Which of the crystals that contain manganese has the required Young's modulus

The problem is to find which of 13 crystals that contain manganese has a Young's modulus of 228.95 GPa, within 6.00 GPa. The Young's modulus is calculated with PET-OMat-S in UPET 0.3.1, for one candidate at a time. For each candidate, the volume per atom has already been calculated. The table gives these values.

\begin{tabular}{lr}
\hline
candidate & volume per atom (Å³) \\
\hline
Mn3Fe2Pt3 (P-4m2) & 13.66 \\
MnFeP2 (Pmn2\_1) & 11.45 \\
Mn6GaInC2 (Fm-3m) & 11.55 \\
TiMnAl2O6 (R3) & 9.92 \\
Mn3AuIrMo3 (Pm) & 13.85 \\
Mn6GeSnC2 (P4/mmm) & 11.43 \\
Ba2TiMnO6 (P4/mmm) & 12.98 \\
MnFeCoNi5 (P4/mmm) & 11.09 \\
MnFeNi5Pt (Pmm2) & 11.86 \\
Li4Mn4As3P (P4mm) & 14.58 \\
YMnC (P4/nmm) & 15.01 \\
KMnRuAs2 (I-4m2) & 21.64 \\
MnCuAuPt (Pmm2) & 14.96 \\
\hline
\end{tabular}

The choice is guided by a tendency seen in earlier results for crystals that contain manganese: a larger volume per atom mostly goes with a lower Young's modulus.

For MnFeP2, the first candidate, the Young's modulus is found to be 290.91 GPa.

The result exceeds the target. We therefore turn to Li4Mn4As3P, whose volume per atom is larger at 14.58 Å³, and obtain 93.26 GPa.

Assuming a straight-line relation between the last two results, we arrive at a volume per atom of about 12.43 Å³. Taking Ba2TiMnO6, at 12.98 Å³ the nearest remaining, we find 229.20 GPa.

This meets the requirement, and the search is complete after three runs.